The share of Ir replaced by Mn is varied until the lattice parameter c of Ir (hcp), calculated with PBE in VASP, lies within 0.001 Å of 4.429 Å. The choice is limited to 0, 2.78, 4.17 and 6.25 %, since runs are possible only there.

Starting at 0 %, the value is 4.453 Å. At the first setting, which lies at one end of those available, the value is too high. It follows that the next candidate is 4.17 %. This run gives 4.442 Å. The step was in the right direction but too short. Going on to 6.25 % gives 4.429 Å. That is close enough to 4.429 Å. The search needed three runs in all.